This section looks among 12 crystals of two elements for one whose longitudinal speed of sound lies within 0.2 km/s of 7.3 km/s. Each candidate was calculated in turn with PET-OMat-S in UPET.

The search draws on the known mean atomic mass of each candidate, given in this table.

| candidate | structure | mean atomic mass (u) |
|---|---|---|
| NbZn3 | Cu3Au type | 72.26 |
| Sc4C3 | R-3m | 30.84 |
| Zr3Hf | Cu3Au type | 113.04 |
| Si5C3 | P-43m | 22.06 |
| MgAg | CsCl type | 66.09 |
| Ru3Mo | Cu3Au type | 99.79 |
| Li2Ag | P6/mmm | 40.58 |
| TaNb | CsCl type | 136.93 |
| CaPd | CsCl type | 73.25 |
| Ag2Mo | Immm | 103.90 |
| HgPt | P4/mmm | 197.84 |
| Na3As | P6_3/mmc | 35.97 |

Earlier results for crystals of two elements show that those with a higher mean atomic mass mostly have a lower longitudinal speed of sound, and I used this to guide the choice.

A first calculation for NbZn3 gave 5.3 km/s. The value was too low. Si5C3 has a lower mean atomic mass (22.06 u) and gave 10.6 km/s. I estimated the required mean atomic mass at about 53.32 u with a straight line through the last two points. Li2Ag, at 40.58 u, was the closest match left and gave 3.5 km/s. A straight line through the last two results put the target at a mean atomic mass of about 30.67 u. Of the remaining candidates, Sc4C3 came nearest (30.84 u) and gave 7.3 km/s. With this result inside the tolerance, this crystal is the one sought, found after four runs.